The question is which biaxial strain in the (0001) plane gives Al3Cu2 (P-3m1) a density of 4.749 g/cm³, within a tolerance of 0.010 g/cm³. Each step is a calculation with r2SCAN, carried out in the unnamed plane-wave code. Because runs can only be performed at -1.6, -0.8, 0, +0.8 and +1.6 %, the question comes down to choosing among these settings.

The first run, at +1.6 %, gives 4.625 g/cm³. It is known that stretching a crystal usually lowers its density. Since the value found so far is too low, the search shifts accordingly to 0 %, where the result is 4.752 g/cm³. The result sits close enough to the target to count as a hit, and the search finishes after two runs.